Task: determine the biaxial strain in its plane for which the band gap of Ge4Te2SeS (single layer) equals 0.78 eV to within 0.01 eV, using rev-vdW-DF2 calculations in VASP 6.6.1. Only 0, +1, +2 and +3 % may be used as settings for the runs.

The first run, at +1 %, gives 0.64 eV. Too low, but the direction cannot be judged from one point. A second run at +2 % gives 0.71 eV.

Linearly, the target would lie at about +3.0 %. The closest setting available is +3 %. It gives 0.78 eV. That is close enough to the target, so we stop here.